The aim of this search is to find the biaxial strain in the (10-10) plane at which the minimum direct gap of Pb2SeS (R-3m) reaches 0.49 eV, within 0.01 eV. The question is answered with PBE calculations in VASP. Runs can be carried out only at -1.2, 0, +1.2 and +2.4 %, so the answer has to be found among these settings.

The initial run is made at 0 % and gives 0.47 eV. The value lies below the target. Since one run alone does not indicate the direction to take, a second calculation is done at +2.4 %, which gives 0.51 eV.

By a linear estimate from the two most recent runs, the target lies at about +1.2 %. The calculation at the nearest available setting, +1.2 %, gives 0.49 eV. This result lies close enough to the target, so no further runs are needed.